Runs with PBE in VASP 6.6.1 are to find the strain along [001] under uniaxial stress at which the maximum zone-centre phonon frequency without LO shift of RbKH2 (P4/mmm) is 602.23 cm⁻¹, within 3.00 cm⁻¹. Runs are possible only at -1.2, 0, +1.2 and +2.4 %.

The first setting, +2.4 %, gives 584.49 cm⁻¹. With the first run at an end of the range and its value too low, only one direction is left. Running +1.2 % gives 602.62 cm⁻¹. This is within tolerance, and the search ends after two runs.